This section searches 11 crystals that contain tellurium for a volume per atom of 33.5 Å³, with a tolerance of 0.6 Å³. Each candidate is calculated in turn with MACE-MPA-0 using MACE.

Each candidate's mean atomic mass is known in advance and appears in the following table.

```json
[
  {"candidate": "ZnTe (P6_422)", "mean atomic mass (u)": 96.49},
  {"candidate": "Zn4TeSe2S (P3m1)", "mean atomic mass (u)": 72.39},
  {"candidate": "Zn8Te3Se2S3 (Pm)", "mean atomic mass (u)": 72.50},
  {"candidate": "Ge2BiSbTe5 (Cm)", "mean atomic mass (u)": 123.78},
  {"candidate": "Y4TeSeO4 (Cmmm)", "mean atomic mass (u)": 62.62},
  {"candidate": "BaLaAgTeO6 (F-43m)", "mean atomic mass (u)": 60.77},
  {"candidate": "BiSbTe3 (Immm)", "mean atomic mass (u)": 142.71},
  {"candidate": "Ge2Pb2Te3Se (Pmmm)", "mean atomic mass (u)": 127.68},
  {"candidate": "GaInTe3 (R3c)", "mean atomic mass (u)": 113.47},
  {"candidate": "PdTe2 (Pa-3)", "mean atomic mass (u)": 120.54},
  {"candidate": "SrCa2Te3 (C2/m)", "mean atomic mass (u)": 91.76}
]
```

For crystals that contain tellurium, earlier results indicate that the mean atomic mass and the volume per atom mostly rise together: a higher mean atomic mass tends to accompany a larger volume per atom. The choice of candidates follows this. First, BaLaAgTeO6 is calculated, giving a volume per atom of 15.1 Å³. Because the result is too low, BiSbTe3 is calculated next. Its mean atomic mass of 142.71 u is higher, and it yields 33.4 Å³. This is the crystal that was looked for, and the search ends.